Target: an ionisation energy of 4.907 eV, within 0.100 eV. Candidates: 14 films that contain silicon. Each is calculated in turn with PBEsol in Quantum ESPRESSO 7.5.

From earlier calculations, the candidates have the following values of band gap.

| candidate | crystal structure | film | band gap (eV) |
|---|---|---|---|
| Si3Ge3SnC(010) | Cm | 7.7 Å | 0.00 |
| ZnSi2SnO6(001) | C2/c | 7.7 Å | 2.85 |
| Cu2SiSeS2(010) | Imm2 | 11.0 Å | 0.39 |
| Al4SiO8(001) | C2/m | 22.1 Å | 2.66 |
| Si3Sn(110) | C2/m | 7.7 Å, H-capped | 1.53 |
| Be3Si3SbP5(11-20) | – | 11 Å, Sb at the surface | 0.20 |
| Si7Sn(010) | Cmm2 | 9.5 Å, H-capped | 0.54 |
| SiGe4(100) | C2/m | 17.2 Å, H-capped | 0.63 |
| TiSiGeC(11-20) | P3m1 | 7.3 Å | 0.37 |
| ZrSiO4(101) | I4_1/a | 12.9 Å | 3.63 |
| LiYSi(10-10) | P-62m | 6.0 Å | 0.30 |
| CaMgSi(010) | – | 9 Å, Mg at the surface | 0.30 |
| La2Si3N4O3(100) | P-42_1m | 3.9 Å | 2.65 |
| ZrSiN2F2(010) | Fdd2 | 4.9 Å | 2.57 |

Trend for films that contain silicon: larger band gap, mostly higher ionisation energy. Used to guide the search.

1. Si3Ge3SnC(010) is calculated first. It gives 4.752 eV.
2. This is too low. The next candidate is Be3Si3SbP5(11-20), whose band gap is larger, at 0.20 eV. It gives 4.954 eV.

This is the crystal searched for. The search ends.